Our goal is a density of states near the Fermi level of 0.68 states/eV per atom, within 0.02 states/eV per atom, among 9 crystals that contain hafnium. We run PBEsol in SIESTA on one candidate at a time.

For each candidate, the volume per atom is known from previous calculations:

```
candidate	structure	volume per atom (Å³)
HfH2	I4/mmm	8.50
YHfN2	P4/mmm	12.68
HfNb2WN4	P-6m2	10.60
Mg2ZrHfSi2	P-3m1	17.69
HfNbW2Si4	Pmm2	15.56
Hf2Ti2N3	R3m	11.79
HfTi2NiSi4	Pm	14.81
Zr2HfC3	I4/mmm	12.59
ZrHf3N4	Cmmm	11.53
```

We can use a trend from earlier results here. For crystals that contain hafnium, those with a larger volume per atom mostly also have a higher density of states near the Fermi level.

The first candidate is ZrHf3N4, and its density of states near the Fermi level comes out as 0.29 states/eV per atom.

Since the result is too low, the next candidate should have a larger volume per atom. We take Mg2ZrHfSi2 (17.69 Å³) and get 0.68 states/eV per atom.

This crystal meets the target of 0.68 states/eV per atom within the tolerance, so we stop after two runs.